We searched 10 crystals of four elements for one with an electronic permittivity of 7.64, within 0.10, calculating the electronic permittivity of each candidate in turn with PBEsol in the unnamed code.

We started from the band gap of the candidates, which earlier calculations had already provided, as given below.

```
candidate	structure	band gap (eV)
Th2Pb2IBr11	P1	2.946
ScAlIn2O6	C2/m	1.608
Na3LiC2O6	P-6m2	3.115
K2TaNbO6	P4/mmm	1.584
Si6GeSn5N16	P1	1.707
ZnBeTeSe	Pmm2	1.412
Mg2Al3GaO8	Cm	3.915
Pb4TeSO10	Cm	1.436
YScNb2O8	I-4	3.499
Ba2ZrTiO6	Fm-3m	2.387
```

For crystals of four elements, earlier results had shown that the band gap and the electronic permittivity mostly moved in opposite directions, with a larger band gap giving a lower electronic permittivity. We relied on this when choosing.

Ba2ZrTiO6 was taken first, and its electronic permittivity came out at 5.67. The value fell short of the target, so the search turned to a crystal with a smaller band gap, ZnBeTeSe at 1.412 eV. The result was 7.58. This was the crystal we had been looking for, and the search ended there.